We look for a mean nearest-neighbour distance of 1.9332 Å, within 0.0400 Å, among 11 crystals that contain lithium. The mean nearest-neighbour distance is calculated with PBE in CP2K 2026.2, one candidate at a time. We do not need to calculate the mean atomic mass. It is known for all candidates:

```
candidate	structure	mean atomic mass (u)
LiAsF6	R-3	24.48
LiInO2	I4_1/amd	38.44
LiHf5	P-62m	149.90
Li2NbBiO6	R-3	41.18
Li2GaRhO4	P-3m1	31.31
LiAsSe2	R-3m	59.95
KLiTaNbO6	R3	41.59
LiCo6P4	P-6m2	44.04
LiSnTeSe	R3m	83.06
Li3PTe4	I-42m	70.27
LiCuO	Cmme	28.83
```

Earlier results give us a rule of thumb for crystals that contain lithium. When the mean atomic mass is higher, the mean nearest-neighbour distance is mostly larger too. This guides which candidate we try.

First up is LiCuO, with a mean nearest-neighbour distance of 1.8438 Å.

This is too low, so we go to a crystal with a higher mean atomic mass. That is LiInO2, with 38.44 u. Its result is 2.2099 Å.

A linear estimate through the last two points gives a mean atomic mass of about 31.18 u. Among the remaining crystals, Li2GaRhO4 is nearest (31.31 u). We get 1.8465 Å.

So far the results point to a window. The wanted crystal should have its mean atomic mass between 31.31 u and 38.44 u. That follows from the data and from the rule we searched by. But no untried candidate sits in that window, so the search closes empty. Closest so far: Li2GaRhO4, with 1.8465 Å.